## Picking one of the crystals that contain boron by its formation energy

The target was a formation energy of 0.3984 eV/atom, within 0.0500 eV/atom, and the candidates were 12 crystals that contain boron. I calculated them one at a time with PBE in the unnamed plane-wave code. For every candidate the mean atomic mass was already available, as listed below.

```
candidate	mean atomic mass (u)
GaB5Sb2As4 (Cm)	55.6
In3B4Sb4As3 (R3m)	78.5
CaB6 (Pm-3m)	15.0
Ga2Ni6B (P-62m)	55.8
InBSb2 (R3m)	92.3
Fe2WB3 (C2/m)	54.7
AuBO2 (R-3m)	59.9
GaInB2Sb4 (Cm)	86.7
Co4B3 (C2/c)	38.3
AlB3N4 (P6_3mc)	14.4
Zr3NbB8 (P6/mmm)	37.8
InB3Sb4 (R3m)	79.3
```

Among crystals that contain boron, earlier results showed mean atomic mass and formation energy mostly rising together: a higher mean atomic mass usually meant a higher formation energy. This guided the choice.

The first candidate was Fe2WB3, and its formation energy came out as -0.2987 eV/atom. Too low, so I moved to a higher mean atomic mass and tried InBSb2, whose mean atomic mass is 92.3 u. The result was 0.4307 eV/atom. The result was within the tolerance, so the search among the crystals ended here after two runs.